The mean nearest-neighbour distance of ScPb2SbO6 (P4/mmm) as a function of strain along [110] under uniaxial stress: locating a target value

This protocol describes a search for the strain along [110] under uniaxial stress at which the mean nearest-neighbour distance of ScPb2SbO6 (P4/mmm) equals 2.143 Å within 0.001 Å. All runs use PBEsol in VASP. For this question, only the settings -3, -2, -1 and 0 % are open to us in the runs.

We begin with 0 %, which yields 2.159 Å. Known from physics: stretching a crystal usually moves its atoms apart. With the current value too high, the search moves to -1 % and obtains 2.155 Å. Right direction, not far enough. A run at -2 % gives 2.150 Å. A straight line through the last two runs reaches the target at about -3.4 %. The nearest available setting is -3 %, which gives 2.143 Å. With this, the target of 2.143 Å is met within the tolerance, and the search stops.